Selecting from crystals that contain indium a crystal with a chosen band gap

Here the search runs over 12 crystals that contain indium. The aim is a band gap of 0.512 eV, within 0.040 eV, and each candidate is calculated separately with RPBE in PySCF. The geometry of each crystal comes from an earlier relaxation with PBEsol, which is a different method from the one used here. Before any calculation, we have the mean atomic mass of each candidate, as listed below.

```
candidate  structure  mean atomic mass (u)
AlIn2P3           Cc                  58.3
YIn2N3         P-3m1                  60.1
In2WMoAs2       C2/m                 109.9
Lu3InN         Pm-3m                 130.7
GaInS3           R3c                  56.1
GaIn3Sb4        P3m1                 112.7
YGaIn4N6       P-3m1                  58.5
AlIn2Sb3          Cc                 103.7
AlIn2As3          Cc                  80.2
AlGaIn2S6         R3                  51.9
GaInSb2        P-4m2                 107.0
InAuSb2         P3m1                 138.8
```

For crystals that contain indium, previous results indicate that the mean atomic mass and the band gap tend to move in opposite directions, those with a higher mean atomic mass mostly having a smaller band gap. We use this to pick candidates.

The first candidate is YIn2N3, whose band gap comes out as 0.994 eV. This is too high, so the next candidate should have a higher mean atomic mass: AlIn2Sb3, with a mean atomic mass of 103.7 u. It gives 0.356 eV. To bring the value up, we move to a lower mean atomic mass and take AlIn2As3, at 80.2 u. The calculation gives 0.487 eV. This crystal satisfies the search, which ends here after three runs.